Target mean nearest-neighbour distance among crystals of space group Cmm2

Target: a mean nearest-neighbour distance of 1.9536 Å within 0.0200 Å, among 10 crystals of space group Cmm2. Each candidate is calculated in turn with SevenNet-0 in SevenNet 0.13.0. The candidates, with their known mean atomic mass:

| candidate | mean atomic mass (u) |
|---|---|
| CuSn2O3 | 58 |
| Zn4CoCuHg4 | 119 |
| SiGeSn2O8 | 39 |
| TiIr2RuO8 | 55 |
| ZrHf2TiO8 | 52 |
| HfTi2MoO8 | 42 |
| TaWMo2 | 139 |
| Zn3CdTe2S2 | 78 |
| TiGeSn2O8 | 40 |
| HfTi2Pb3O9 | 69 |

In earlier results for crystals of space group Cmm2, the mean nearest-neighbour distance is mostly larger where the mean atomic mass is higher. Candidates are chosen accordingly.

Starting with SiGeSn2O8 gives 1.8905 Å. Since the value is too low, the search moves to a higher mean atomic mass: HfTi2MoO8 (42 u), giving 1.9786 Å. The result is too high, so TiGeSn2O8 follows, with a lower mean atomic mass of 40 u. It yields 1.9661 Å. With the result inside the tolerance of the target, this crystal is the one sought. The search took three runs.